This search goes through 9 crystals that contain carbon to find one with an effective hole mass of 1.14 mₑ, within 0.08 mₑ. The effective hole mass is calculated with TPSS in Quantum ESPRESSO, one candidate at a time. These calculations start from structures that had already been relaxed with r2SCAN.

From earlier calculations we already know the band gap of each candidate. The table lists them.

| candidate | structure | band gap (eV) |
|---|---|---|
| Be2C | antifluorite | 1.1 |
| SrMgC2O6 | Pmc2_1 | 4.6 |
| CaCN2 | R-3m | 4.0 |
| BeAl2C2 | P-3m1 | 1.1 |
| CaAl2C2 | P-3m1 | 0.8 |
| HfSiC2 | P6_3mc | 1.1 |
| SrCaC2O6 | Pmc2_1 | 5.2 |
| TiSiC2 | P3m1 | 1.1 |
| ZrSiC2 | P6_3mc | 0.7 |

What do earlier results for crystals that contain carbon tell us? Mostly, a larger band gap goes together with a larger effective hole mass, and we will let this guide the choice.

The first candidate is Be2C, and its effective hole mass comes out as 0.31 mₑ. This is too low, so a crystal with a larger band gap is taken next: CaCN2, with 4.0 eV. It gives 0.87 mₑ. Because the result is too low, we choose SrMgC2O6, whose band gap of 4.6 eV is larger. Its result is 2.40 mₑ. So far the search has not found a match. From the results and the rule that guided the search, the crystal we want should have a band gap between 4.0 eV and 4.6 eV, yet none of the remaining candidates falls in that range. The closest result came from CaCN2, with 0.87 mₑ.